This entry seeks the strain along [11-20] under uniaxial stress at which Li5In4 (P-3m1) has a volume per atom of 18.834 Å³. A deviation of 0.010 Å³ is accepted. The runs use PBEsol in VASP. Only the settings 0, +0.8, +1.6 and +2.4 % are available for runs.

At 0 % the result is 18.747 Å³. The result up to now is too low. The relevant fact is that stretching a crystal usually gives it more volume. This points toward +0.8 %. At +0.8 % the value is 18.831 Å³. The result matches the target of 18.834 Å³ within the tolerance. The search stops after two runs.